**Setting the mean nearest-neighbour distance of GaIn3N4 (Pm) by varying the biaxial strain in the (001) plane**

For GaIn3N4 (Pm), we look for the biaxial strain in the (001) plane that brings the mean nearest-neighbour distance to 2.0645 Å, within 0.0010 Å. The runs are done with PBEsol in VASP. Runs can only be done at -2, -1, 0, +1 and +2 %. Nothing in between is available.

At 0 %, the first calculation yields 2.0493 Å. The value so far is too low. Since stretching a crystal usually moves its atoms apart, the next run moves to +1 %, which gives 2.0570 Å. A straight line through the last two runs reaches the target at about +2.0 %. The nearest available setting is +2 %, which gives 2.0646 Å. This meets the tolerance, which ends the search after three runs.